## NbNO (I4_1md): adjusting pressure to reach a chosen lattice parameter a

Using PET-OMAD-S in UPET, we look for the pressure at which the lattice parameter a of NbNO (I4_1md) comes to 3.8741 Å, with a tolerance of 0.0010 Å. Only the settings 0, 4, 8 and 16 GPa are open to us for calculations.

The search starts at 4 GPa, where the result is 3.8887 Å. The current value is too high, and pressure usually shortens the lattice parameters. The next setting is therefore 16 GPa. It returns 3.8740 Å. This meets the target of 3.8741 Å within the tolerance, and the search finishes after two runs. If we interpolate between the runs, we find that exactly 3.8741 Å lies at about 15.92 GPa.